This work finds, by PBEsol calculations with VASP, the pressure for which the bulk modulus of Ta2O5 (Cmmm) equals 255.4 GPa to within 0.9 GPa. The accessible settings are limited to 1.5, 3, 4.5 and 6 GPa.

We start at 1.5 GPa and obtain 237.2 GPa. Here the first setting, taken from one end of the range, gave too low a result. Consequently, the search moves to 3 GPa, which gives 243.4 GPa. The linear estimate from the last two runs is about 5.9 GPa. At 6 GPa, nearest to it, the result is 255.6 GPa. Agreement with the target of 255.4 GPa is within the tolerance, which concludes the search after three runs.